This search asks which of 15 films that contain platinum reaches a surface energy of 1.970 J/m², with a tolerance of 0.050 J/m². The calculations use MEAM in LAMMPS 22 Jul 2025 and treat the candidates one by one. Before we start, it helps to look at what earlier calculations tell us. The following table gives the mean nearest-neighbour distance for each candidate.

| candidate | crystal structure | film | mean nearest-neighbour distance (Å) |
|---|---|---|---|
| TiPt8(001) | I4/mmm | 5.9 Å | 2.7346 |
| Al3Pt2(10-10) | P-3m1 | 10.9 Å | 2.5379 |
| Ni4Pt3(100) | C2/m | 16.0 Å | 2.5414 |
| AlPt3(111) | Cu3Au type | 8.9 Å | 2.6961 |
| AlPt(110) | CsCl type | 6.6 Å | 2.6161 |
| FePt3(111) | Cu3Au type | 6.7 Å | 2.7066 |
| TiPt(100) | Pmma | 6.9 Å | 2.7767 |
| CoPt3(111) | Cu3Au type | 4.4 Å | 2.6022 |
| Ni2Pt(001) | P2/m | 18.8 Å | 2.5151 |
| Ni3Pt(100) | C2/m | 4.2 Å | 2.4841 |
| Cu4Pt(001) | Immm | 13.2 Å | 2.5270 |
| NiPt(11-20) | WC type | 9.4 Å | 2.5216 |
| TiPt3(111) | Cu3Au type | 4.5 Å | 2.7632 |
| Cu6Pt(100) | C2/m | 12.9 Å | 2.5085 |
| Pt2Mo(001) | Immm | 12.4 Å | 2.7060 |

For films that contain platinum, earlier results suggest that a larger mean nearest-neighbour distance usually goes together with a higher surface energy. This gives us a useful hint about which candidate to try next. To get started, we calculate NiPt(11-20) and obtain 2.027 J/m². This is too high, so we next try a crystal with a smaller mean nearest-neighbour distance: Cu6Pt(100), whose mean nearest-neighbour distance is 2.5085 Å. It gives 1.269 J/m². To bring the value up toward the target, we pick a crystal with a larger mean nearest-neighbour distance, namely Ni2Pt(001) with 2.5151 Å. It yields 1.594 J/m². This is where the search finishes, and it finishes without finding the crystal we wanted. From what we have learned so far, and following the rule behind the search, its mean nearest-neighbour distance ought to fall between 2.5151 Å and 2.5216 Å. None of the remaining candidates has a mean nearest-neighbour distance in that interval, so no further runs are needed. For reference, the best result came from NiPt(11-20), at 2.027 J/m².